We seek a crystal with a substitution energy of 3.15 eV, within 0.08 eV, among 16 carbon-doped crystals that contain arsenic. Each candidate is calculated in turn with PBEsol, using VASP 6.6.1. For each candidate, earlier calculations provide the distance to the site's neighbours. They are summarised below.

| candidate | crystal structure | defect | mean distance to neighbours (Å) |
|---|---|---|---|
| ScAl2GaAs4 | I4/mmm | C-doped, cell of 32 atoms | 2.19 |
| AlGaAsN | P3m1 | C-doped, cell of 36 atoms | 2.03 |
| Al2B3As5 | R3m | C-doped, cell of 30 atoms | 1.80 |
| Ga3As2P | P3m1 | C-doped, cell of 24 atoms | 2.04 |
| InB2AsP2 | I-4m2 | C-doped, cell of 30 atoms | 1.64 |
| Ga4As2PN | I-4 | C-doped, cell of 32 atoms | 1.99 |
| GaInAs2 | R3m | C-doped, cell of 28 atoms | 2.14 |
| MgCuAs | P4/nmm | C-doped, cell of 24 atoms | 2.43 |
| Mg2AsH | P4/mmm | C-doped, cell of 32 atoms | 2.51 |
| In2AsP | P-4m2 | C-doped, cell of 24 atoms | 2.22 |
| InB2As2P | P3m1 | C-doped, cell of 24 atoms | 2.14 |
| In3AsPN | P3m1 | C-doped, cell of 24 atoms | 2.17 |
| Al2Ga3As5 | Cm | C-doped, cell of 30 atoms | 2.00 |
| In3As2N | P3m1 | C-doped, cell of 24 atoms | 2.28 |
| AlGa5As6 | R3 | C-doped, cell of 24 atoms | 2.01 |
| ZnSnAs2 | R3m | C-doped, cell of 28 atoms | 2.03 |

Earlier results for carbon-doped crystals that contain arsenic show that a larger distance to the site's neighbours mostly goes with a higher substitution energy. This trend guides the choice of candidates.

For the first candidate, C-doped AlGaAsN, the substitution energy is 1.30 eV. The result is below the target. Moving to a larger distance to the site's neighbours leads to C-doped Mg2AsH, whose distance to the site's neighbours is 2.51 Å. The calculation gives 3.57 eV. A linear estimate based on the two most recent results suggests a distance to the site's neighbours of about 2.42 Å. The nearest remaining crystal is C-doped MgCuAs, whose distance to the site's neighbours is 2.43 Å. It gives 3.16 eV. With this result the sought crystal is found. The search is complete.